It is to be found which of 15 crystals of space group R-3 reaches a mean nearest-neighbour distance of 2.675 Å to within 0.050 Å. For this, SevenNet-l3i5 calculations in SevenNet 0.13.0 are run on one candidate at a time. The following table gives the mean atomic mass, already known, for each candidate.

\begin{tabular}{lr}
\hline
candidate & mean atomic mass (u) \\
\hline
Mg6TeSO12 & 24.9 \\
NaTaO3 & 50.4 \\
InSbF6 & 43.8 \\
Ca3WO6 & 40.0 \\
Li2NbSbS6 & 42.1 \\
Li8HfO6 & 22.0 \\
La2ScAlO6 & 44.6 \\
TaNbH2O6 & 37.2 \\
La3Pd2 & 125.9 \\
Mg6TeSeO12 & 27.2 \\
NiMo6Te8 & 110.3 \\
TaAg2SbO6 & 61.4 \\
ZnGeH6 & 18.0 \\
CaSnB2O6 & 27.6 \\
MgSnB2O6 & 26.1 \\
\hline
\end{tabular}

In choosing candidates, use is made of earlier results for crystals of space group R-3, in which a larger mean nearest-neighbour distance was mostly found where the mean atomic mass was higher.

A first calculation was made for Ca3WO6, giving 2.067 Å.

Since the result was too low, TaAg2SbO6 was chosen next for its higher mean atomic mass of 61.4 u. A value of 2.086 Å was obtained.

The value is too low. The search moves to a higher mean atomic mass. For NiMo6Te8, with 110.3 u, the result is 2.691 Å.

This is the crystal that was looked for, and no further candidates are examined. In total, three runs were required.